Calculations with PBEsol in VASP 6.6.1 are carried out at several settings of pressure in order to determine where the mean nearest-neighbour distance of HfNb5CN5 (P3m1) reaches 2.1677 Å, within 0.0010 Å. Runs can be carried out at 0, 4, 8 and 12 GPa only.

At 0 GPa, the starting point, the calculation returns 2.1903 Å. At this stage the result is too high. It is known that pressure usually brings the atoms closer together. The search therefore moves to 8 GPa, where the calculated value is 2.1746 Å. A linear estimate based on the last two results places the target near 11.5 GPa. The run is made at the closest available setting, 12 GPa, and yields 2.1673 Å. As this lies within the tolerance, the search terminates here.

The table below lists each of the runs described above in the sequence in which they were carried out.

```
pressure (GPa),mean nearest-neighbour distance (Å)
0,2.1903
8,2.1746
12,2.1673
```